Among films with (10-10) faces, a crystal with the right ionisation energy

Among 10 films with (10-10) faces, the search looks for one whose ionisation energy comes to 7.5 eV, give or take 0.1 eV, calculating candidates one by one with PBE in Quantum ESPRESSO 7.5.

Earlier calculations already provide the band gap of each candidate, listed in the table below.

```
candidate          crystal structure                     film  band gap (eV)
GaN(10-10)                         –  11 Å, Ga at the surface          1.494
Na2LiF3(10-10)                 P-3m1                    5.5 Å          5.697
K2PtF6(10-10)                  P-3m1                   15.3 Å          2.444
InAs(10-10)                 wurtzite                    7.5 Å          0.783
ScAl3O6(10-10)                 P-3m1                    8.2 Å          3.142
TiTl2As2S6(10-10)                P-3                    5.7 Å          0.948
Zn4TeS3(10-10)                     –  13 Å, Te at the surface          0.765
ZnS(10-10)                    P6_3mc                    6.7 Å          2.125
HgTe(10-10)                   P3_121                    6.8 Å          0.596
Sc2AlN3(10-10)                 P-3m1                   10.8 Å          0.973
```

The choice is guided by a trend seen in earlier results for films with (10-10) faces: those with a larger band gap mostly have a higher ionisation energy as well.

The search starts with ZnS(10-10), which gives 5.9 eV. Being too low, the result points towards a larger band gap, so Na2LiF3(10-10) is tried next. Its band gap is 5.697 eV, and it yields 7.5 eV. This result is close enough to the target of 7.5 eV, which makes this crystal the one sought.